**Screening of crystals of space group Pmm2 for a given mean nearest-neighbour distance**

From a set of 10 crystals of space group Pmm2, a crystal with a mean nearest-neighbour distance of 2.629 Å, within 0.020 Å, is to be found. For this, PBEsol calculations in SIESTA are carried out on one candidate after another.

Values of mean atomic mass, already available for each candidate, are as follows.

| candidate | mean atomic mass (u) |
|---|---|
| HfTa3Si4 | 104.2 |
| AlGaInSb3 | 96.1 |
| Ag6SiSb | 99.6 |
| In3Cu3Sn2 | 96.6 |
| In4As3P | 89.4 |
| ZrSnPb2O6 | 72.0 |
| Mg4PTe2Br | 57.9 |
| InBAsP | 57.9 |
| Co3Ag3Sn2 | 92.2 |
| TaSiSnC | 84.9 |

In earlier results for crystals of space group Pmm2, the mean nearest-neighbour distances and mean atomic masses mostly rise together: a higher mean atomic mass goes with a larger mean nearest-neighbour distance. The search draws on this.

1. The first calculation concerns TaSiSnC. Its mean nearest-neighbour distance comes out at 2.139 Å.
2. The result lies below the target. Moving to a higher mean atomic mass, the next candidate is HfTa3Si4 (104.2 u), which gives 2.640 Å.

This satisfies the tolerance, so the crystal is the one sought. The search required two runs in total.